**Finding a crystal with a set effective hole mass among crystals of four elements**

The question for this entry: which of 10 crystals of four elements has an effective hole mass of 0.42 mₑ, within 0.03 mₑ? We calculate the effective hole mass with r2SCAN+rVV10 in the unnamed plane-wave code, one candidate at a time. Earlier calculations give the band gap for each candidate, as listed below.

```
candidate           band gap (eV)
CaHfAl2O6 (R32)             4.565
MgCdPb2O4 (I4mm)            0.635
ZrTiSn2O6 (R3m)             2.319
Ga8Te2Se3S3 (P3m1)          1.043
Sc2TaNbO8 (I-4)             3.866
RbPb2AsBr2 (P-6m2)          0.425
Mg2Cd4Se5S (P3m1)           1.494
CaWPb2O6 (I4/m)             2.375
LaBiI2O2 (P4mm)             1.921
Al2Bi2Te3S3 (Pm)            0.657
```

Among crystals of four elements, a larger band gap mostly goes with a larger effective hole mass, according to earlier results. This tells us where to look first. The first candidate is Al2Bi2Te3S3. Its effective hole mass comes out as 0.47 mₑ. The result is above the target. We move to a smaller band gap and pick RbPb2AsBr2 (0.425 eV), which gives 0.44 mₑ. RbPb2AsBr2 gives 0.44 mₑ, within tolerance. We needed two runs to find it.